## Search for a target effective hole mass among crystals of space group Imm2

The question was which of 9 crystals of space group Imm2 had an effective hole mass of 0.5 mₑ, within 0.1 mₑ. I calculated the effective hole mass for one candidate at a time with PBEsol in VASP 6.6.1.

The minimum direct gap of each candidate was already known from earlier calculations:

| candidate | minimum direct gap (eV) |
|---|---|
| Hg2SiH2O5 | 1.1 |
| Zn2BeSe2S | 2.0 |
| MgSc2HfO6 | 3.0 |
| Al2GaIn2Sb5 | 0.3 |
| MgZn2Se3 | 1.6 |
| Zn2SiH2O5 | 3.4 |
| Cd2SiH2O5 | 2.4 |
| MgSc2PbO6 | 0.5 |
| Mg2Zn2CdTe5 | 1.4 |

Among crystals of space group Imm2, earlier results showed minimum direct gap and effective hole mass mostly rising together: a larger minimum direct gap usually meant a larger effective hole mass. This guided the choice.

The search began with Zn2SiH2O5, for which I got 2.6 mₑ. The result was above the target, so the next candidate needed a smaller minimum direct gap. I chose Hg2SiH2O5 (1.1 eV), which gave 2.1 mₑ. Since the value was too high, I went for Al2GaIn2Sb5, with a smaller minimum direct gap of 0.3 eV. It came out at 0.1 mₑ. From a linear estimate based on the last two results, the target corresponded to a minimum direct gap of roughly 0.5 eV. The closest remaining candidate was MgSc2PbO6, at 0.5 eV, which gave 1.0 mₑ. No untried candidate had a minimum direct gap between 0.3 eV and 0.5 eV, which is where the results and the search rule placed the crystal we were after. I closed the search at that point. The closest value came from Al2GaIn2Sb5, at 0.1 mₑ.